We want a mean nearest-neighbour distance of 2.0089 Å for HfZn2SnO6 (R3), within 0.0010 Å. The setting to change is the biaxial strain in the (0001) plane. All runs are PBEsol calculations in Quantum ESPRESSO. The available settings are -2, -1, 0, +1 and +2 %. Runs at any other setting are not possible.

Our first calculation is at 0 %. It yields 1.9975 Å. With the value too low, and knowing that stretching a crystal usually moves its atoms apart, we choose +1 %. This run gives 2.0033 Å. Fit a straight line to the last two points. It predicts the target at about +2.0 %. So we try +2 %, which gives 2.0085 Å. This meets the target. The search is over after three runs.